We search for the share of As replaced by Sb at which the density of PbAs2O6 (P-31m) reaches 6.38 g/cm³ within 0.01 g/cm³, computing each run with SevenNet-l3i5 in SevenNet 0.13.0. The setup permits runs at 0, 25, 50, 75 and 100 %. No intermediate or further settings enter the calculation.

At 50 %, the first calculation yields 6.47 g/cm³.

This is too high, and one run does not show which way to go, so we make a second run at 100 %. It gives 6.60 g/cm³.

From a linear estimate through the last two points, the target lies at about 15 %. At the nearest setting, 25 %, we find 6.38 g/cm³.

That meets the tolerance, so no further run is needed.

The table that follows gives the complete list of runs, ordered as we perform them.

<table>
<tr><th>share replaced (%)</th><th>density (g/cm³)</th></tr>
<tr><td>50</td><td>6.47</td></tr>
<tr><td>100</td><td>6.60</td></tr>
<tr><td>25</td><td>6.38</td></tr>
</table>